Tuning the band gap of WS2 (P6_3/mmc) by number of layers

Using GPAW 26.7.0 with LDA, I looked for the number of layers at which the band gap of WS2 (P6_3/mmc) came to 1.06 eV, allowing a deviation of 0.05 eV. The set of settings open to calculation was 1, 2, 3 and 5 layers, and nothing else.

I started at 2 layers, which gave 1.34 eV. This was too high. With only one result I could not tell which way to move, so the second run was at 1 layer, giving 1.99 eV. The last step had gone the wrong way, so the next run was at 5 layers, on the other side. It gave 0.94 eV. The target lay between the results at 2 layers and 5 layers, so the next run was at 3 layers, between the two. It gave 1.09 eV. That matched the target of 1.06 eV within the tolerance, so I stopped.

Here are all the runs described above, in the order I ran them:

```
layers	band gap (eV)
2	1.34
1	1.99
5	0.94
3	1.09
```